### Matching a target effective hole mass within crystals of three elements

One at a time, candidates from 14 crystals of three elements are calculated with TASK in GPAW, until one shows an effective hole mass of 1.323 mₑ within 0.050 mₑ. The geometries come from an earlier relaxation with r2SCAN. Earlier calculations give the band gap of each candidate, as listed below.

| candidate | band gap (eV) |
|---|---|
| Si3SnO8 (C2/m) | 5.34 |
| Sr3Te2Se (P-6m2) | 3.38 |
| In4SbP3 (P-43m) | 0.94 |
| CsSnBr3 (cubic perovskite) | 1.30 |
| AgNbO3 (R-3) | 3.16 |
| HfZnN2 (R-3m) | 2.37 |
| Ba3MgO4 (Pm-3m) | 2.78 |
| AlSbAs2 (P3m1) | 0.33 |
| ZrSO (half-Heusler) | 1.98 |
| AlAuSe2 (I-42d) | 1.31 |
| Ca2ZnP2 (I4/mmm) | 1.22 |
| CsGeI3 (cubic perovskite) | 0.71 |
| SrAl2As2 (P6_3/mmc) | 0.94 |
| CaMgSe2 (C2/m) | 4.26 |

In earlier results for crystals of three elements, band gap and effective hole mass have mostly risen together, a larger band gap going with a larger effective hole mass. This helps decide which candidate to try. First, CsGeI3 is calculated. Its effective hole mass is 0.054 mₑ. The result is below the target. The next candidate, CaMgSe2, has a larger band gap of 4.26 eV and gives 0.527 mₑ. That is too low, so a crystal with a larger band gap comes next: Si3SnO8, whose band gap is 5.34 eV. It gives 1.317 mₑ. Si3SnO8 meets the target with 1.317 mₑ. The search took three runs.